### Searching crystals that contain oxygen for a target mean nearest-neighbour distance

We search 13 crystals that contain oxygen for a mean nearest-neighbour distance of 1.96 Å, within 0.02 Å, calculating one candidate at a time with r2SCAN in GPAW.

Each candidate's mean atomic mass is already available, as listed here.

```
candidate,structure,mean atomic mass (u)
GaInO3,P6_3/mmc,47
LaNbSi2O8,I-4m2,35
CsAlO2,Fd-3m,48
Ba2HfTiO6,P4mm,60
NaAs3H2O9,P-1,26
BaCaMgTeO6,F-43m,43
SbO2F,P4/mmm,43
CuAgO,Cmme,62
BaSrZrHfO6,P4mm,59
SrZrTiPbO6,Pmm2,53
RuWO4,Cmmm,58
ZnGeO3,R-3c,37
NaTi2BiO6,R3,42
```

Earlier results for crystals that contain oxygen show that those with a higher mean atomic mass mostly have a larger mean nearest-neighbour distance. This guides the choice among the candidates.

1. The first candidate is BaCaMgTeO6, with a mean nearest-neighbour distance of 2.11 Å.
2. The last value is too high. A lower mean atomic mass points to LaNbSi2O8, at 35 u, which gives 1.75 Å.
3. Based on a straight line through the last two values, the target lies at a mean atomic mass of approximately 40 u. The closest candidate not yet calculated is NaTi2BiO6, at 42 u, and its result is 1.97 Å.

Its value matches the target of 1.96 Å within the tolerance, so this is the crystal the search looked for.